We seek the share of Si replaced by Ge at which CoPd4PtSi3 (Pm) has a maximum atomic spin moment of 0.89 μB, to within 0.02 μB. The answer comes from PBEsol calculations run in VASP. Calculations are available only at 0, 33.3, 66.7 and 100 %.

The search begins at 0 %, which yields 0.82 μB. The opening run, at an outermost setting, returned a value below the target. All remaining candidates lie on one side of it. The search continues with 66.7 %, which gives 0.89 μB. This result is within the tolerance. No further run is needed.